This report covers a search for the biaxial strain in the (111) plane that gives In2Au (antifluorite) a density of 9.74 g/cm³ within 0.02 g/cm³, based on r2SCAN calculations in the unnamed plane-wave code. The available settings are limited to 0, +1, +2 and +3 %, and no runs are possible in between.

Starting at 0 %, the result is 9.97 g/cm³.

Status: the value is too high. It is known that stretching a crystal usually lowers its density. Setting +1 % lies on the side this indicates, and its result is 9.88 g/cm³.

A straight line through the last two runs reaches the target at about +2.6 %. The nearest available setting, +3 %, gives 9.61 g/cm³.

By a linear estimate the target lies at about +2.0 %. The nearest setting, +2 %, is run next and gives 9.75 g/cm³.

This is within tolerance of the target, and the search ends.